Which of 11 crystals that contain magnesium has an effective electron mass of 0.735 mₑ, within 0.020 mₑ? The effective electron mass is calculated with PBEsol in VASP, one candidate at a time. The band gap of each candidate is known from earlier calculations and is listed below.

```
candidate    structure  band gap (eV)
K2CaMgF6         Fm-3m           6.68
Y2MgGeO6        P4/mmm           2.68
MgZn3SeS3          R3m           1.58
Mg5TeSe2S2         R3m           1.22
Mg3Zn2S5        I4/mmm           0.60
Mg7ZnTe2Se6       Amm2           1.64
Mg3Hg3Se5S        P31m           0.35
Li6MgF8          Fm-3m           8.44
MgZn2Cd3Te6       P3m1           0.83
Mg5HgTe5S           Cm           1.44
Mg2SiGeP4          I-4           1.29
```

Among crystals that contain magnesium, earlier results show a common trend: the larger the band gap, the larger the effective electron mass, in most cases. This trend directs the search.

The search begins with Mg3Hg3Se5S, and the result is 0.053 mₑ. Since the value falls short of the target, we turn to a crystal with a larger band gap, Li6MgF8 (8.44 eV). Its result is 0.738 mₑ. This crystal is the one sought, and the search ends.